Which of the films that contain phosphorus meets a target electron affinity

Target: an electron affinity of 3.9 eV, within 0.1 eV. Candidates: 10 films that contain phosphorus. Method: PBE in the unnamed plane-wave code, one candidate per run. The table lists the band gap for each candidate, taken from earlier calculations.

| candidate | crystal structure | film | band gap (eV) |
|---|---|---|---|
| Ga4SbAs2P(010) | Cm | 10.3 Å | 0.768 |
| BP(110) | zinc blende | 9.6 Å | 0.496 |
| In2AsP(11-20) | R3m | 4.3 Å | 1.685 |
| In2PN(11-20) | P3m1 | 3.9 Å | 1.508 |
| Al2PN(11-20) | P3m1 | 12.2 Å | 0.768 |
| AgP2(001) | P2_1/c | 18.1 Å | 0.247 |
| AlGa2P3(010) | Imm2 | 11.7 Å | 1.182 |
| In5As2P3(010) | Cm | 8.6 Å | 1.032 |
| InBPN(11-20) | P3m1 | 10.1 Å | 0.308 |
| Ga4SbAsP2(11-20) | R3m | 6.1 Å | 0.316 |

Among films that contain phosphorus, earlier results link a larger band gap to a smaller electron affinity in most cases. The search uses this.

The search starts with In5As2P3(010), which gives 4.1 eV.

The value exceeds the target, which points to a larger band gap. In2PN(11-20), with 1.508 eV, gives 3.8 eV.

This crystal is the one sought, and the search ends.